One candidate at a time, the ionisation energy of 12 films with (100) faces is calculated with PBEsol in Quantum ESPRESSO 7.5 until one comes to 3.381 eV, within 0.200 eV.

Earlier calculations give the mean nearest-neighbour distance of each candidate:

| candidate | crystal structure | film | mean nearest-neighbour distance (Å) |
|---|---|---|---|
| CsNa3O2(100) | C2/m | 20.1 Å | 2.367 |
| NaN3(100) | C2/m | 17.7 Å | 1.503 |
| Ga2In3SbAs4(100) | Imm2 | 4.2 Å | 2.511 |
| Cs2IF(100) | P4/mbm | 8.7 Å | 3.025 |
| MgTa2O6(100) | P4_2/mnm | 7.1 Å | 1.908 |
| KLaC2O6(100) | Pmn2_1 | 10.2 Å | 1.526 |
| TaNO(100) | P2_1/c | 4.9 Å | 1.954 |
| Al2O3(100) | C2/m | 11.5 Å | 1.792 |
| CaLaAlO4(100) | I4mm | 9.3 Å | 2.031 |
| BaBiBrO2(100) | I4mm | 6.1 Å | 2.423 |
| HfTiO4(100) | C2 | 7.3 Å | 1.874 |
| Mg3Br4F2(100) | I4/mmm | 3.9 Å | 2.237 |

The choice follows a trend seen in earlier results for films with (100) faces: where the mean nearest-neighbour distance is larger, the ionisation energy is mostly lower. For KLaC2O6(100), the first candidate, the ionisation energy comes out as 5.850 eV. The value is above the target, so Mg3Br4F2(100) comes next. Its mean nearest-neighbour distance, 2.237 Å, is larger, and its result is 6.766 eV. The result for Mg3Br4F2(100) lies further from the target, although the mean nearest-neighbour distance suggested otherwise. The search continues with this in mind. To bring the value down, Cs2IF(100) is taken next, with a larger mean nearest-neighbour distance of 3.025 Å. It gives 3.435 eV. This is the crystal sought, and the search ends.